## Share of Al replaced by In required for a given band gap in Al2O3 (R-3c)

The share of Al replaced by In at which Al2O3 (R-3c) attains a band gap of 2.462 eV, within 0.200 eV, is sought through calculations with PBEsol in Quantum ESPRESSO. Values exist only at 0, 25, 50, 75 and 100 %, with no intermediate settings.

The first run, at 75 %, gives 1.733 eV. The result falls short of the target, and a single run fixes no direction, so a trial at 25 % is made, giving 3.658 eV. By a straight line through the two latest runs, the target lies at about 56 %, so 50 % is next, giving 2.420 eV. The target of 2.462 eV is thus met within the tolerance.

The runs are tabulated below in order of execution.

```
share replaced (%),band gap (eV)
75,1.733
25,3.658
50,2.420
```